At which biaxial strain in the (001) plane does the band gap of Sr2P2CCl2 (C2/m) reach 2.58 eV, within 0.01 eV? This is answered by calculations with GLLB-SC in GPAW. The structures were not relaxed with the method used here but were obtained earlier with PBE. Runs can be carried out at -3, -2, -1 and 0 %, and at no other setting.

The first run, at −2 %, gives 2.60 eV. The value is too high. To learn which way it moves, a second run is made at −3 %, and the result is 2.55 eV. Results for the neighbouring settings −3 % and −2 % enclose the target of 2.58 eV, but no available setting lies within the tolerance. The best result is that of −2 %: 2.60 eV. A linear estimate places the target at about −2.4 %.